The biaxial strain in the (0001) plane that brings the static permittivity of AlAgS2 (P3m1) to 20.93 ± 0.10 is sought, using PBEsol in VASP. Runs are possible only at -1.5, 0, +1.5 and +3 %.

Starting at +3 % gives 22.06. The first run already used a setting at the end of the range, and its value came out too high. That leaves only the settings on one side of it, so the next run uses 0 %. It gives 19.70. A straight line through the last two runs reaches the target near +1.6 %. The nearest available setting, +1.5 %, gives 20.88. The result lies within the tolerance, and no further runs are needed.